The search seeks, among 14 crystals that contain zinc, one with a band gap of 3.24 eV to within 0.20 eV, calculating each candidate in turn with r2SCAN in VASP. The crystal structures were relaxed beforehand with PBEsol. Each candidate's mean atomic mass, known in advance, is given below.

| candidate | mean atomic mass (u) |
|---|---|
| Zn5Se2S3 (R3m) | 58.10 |
| TiZnI6 (R-3) | 109.33 |
| ZnBeTeSe (P3m1) | 70.24 |
| BaZnF4 (Cmc2_1) | 46.45 |
| ZnPdPb2 (Pmm2) | 146.55 |
| Zn3Hg2Se3S2 (R3m) | 89.84 |
| Mg2ZnCdSe4 (P3m1) | 67.79 |
| ScZnGaO4 (R3m) | 34.87 |
| SrZnF4 (P4/mmm) | 38.17 |
| ZnPbTeSe (R3m) | 119.79 |
| HfZn2SnO6 (P2_1/c) | 52.40 |
| LiZnAl (P4mm) | 33.10 |
| ZnBeS2 (P-6m2) | 34.63 |
| MgZnCd2Te4 (P-42m) | 103.11 |

The choice is guided by earlier results for crystals that contain zinc, in which the band gap is mostly smaller where the mean atomic mass is higher. Starting with TiZnI6, the result is 0.61 eV. To raise the result, HfZn2SnO6, with a lower mean atomic mass of 52.40 u, is calculated next: 3.15 eV. It is thus the crystal sought, found after two runs.